This search uses PBEsol in VASP 6.6.1 to find out at which share of Sn replaced by Ge the volume per atom of HfSn3O8 (P2/m) comes to 10.80 Å³, within 0.10 Å³. The available settings are limited to 0, 33.3, 66.7 and 100 %.

We start at 100 %, which gives 10.15 Å³. Run one used an extreme setting, and its value was too low. That leaves settings on one side only, and 33.3 % comes next, giving 11.54 Å³.

A linear estimate from the last two runs points to about 69 %. The closest setting we can use is 66.7 %, and it gives 10.86 Å³. This result is within tolerance, and the search is done.